**Picking one of the crystals that contain oxygen by its density**

Which crystal should we pick? The candidates are 13 crystals that contain oxygen. The goal is a density of 5.91 g/cm³, within 0.10 g/cm³. We compute the density of each candidate separately, with LDA+U in Quantum ESPRESSO.

To guide the choice, we use the mean atomic mass. It is known for all candidates, as listed below.

```
candidate                  mean atomic mass (u)
Ti2CO2 (I-4m2)                             27.9
ZnCdO2 (Cmmm)                              52.4
Ba2TiSnO6 (Fm-3m)                          53.7
Mg3ZnO4 (Pm-3m)                            25.3
SiO2 (P4_2/mnm)                            20.0
Sr2ZrTiO6 (Fm-3m)                          41.0
SrZrO3 (cubic perovskite)                  45.4
KLaTi2O6 (Amm2)                            37.0
ZnO (wurtzite)                             40.7
ZnAl2O4 (spinel)                           26.2
TiO2 (P4_2/mnm)                            26.6
MgZnO2 (Pmmn)                              30.4
Ba2HfTiO6 (Fm-3m)                          59.7
```

For crystals that contain oxygen, past results show a trend. When the mean atomic mass is higher, the density is mostly higher as well. We let this guide the search.

We start with Ba2HfTiO6. The result is 7.53 g/cm³. Since the value exceeds the target, the next candidate should have a lower mean atomic mass. This is ZnO, at 40.7 u, which yields 5.89 g/cm³. So this is the crystal that matches the target of 5.91 g/cm³. The search ends.